Wanted is the pressure at which the minimum direct gap of Cs2SnCl6 (Fm-3m) comes to 2.98 eV, give or take 0.01 eV. The answer comes from calculations with SCAN in VASP. Runs are possible only at 0, 0.5, 1 and 2 GPa.

The search starts at 0 GPa. The result is 3.10 eV. The first run used an end setting. Its result is too high. So the remaining candidates all lie on one side. The run at 0.5 GPa comes next. It yields 3.05 eV. By a straight line through the last two results, the target lies at about 1.20 GPa. The nearest setting available is 1 GPa. There the result is 3.04 eV. The last step went the right way, but not far enough. The next run goes further, to 2 GPa. It gives 2.98 eV. This matches the target of 2.98 eV within the tolerance. The search stops here.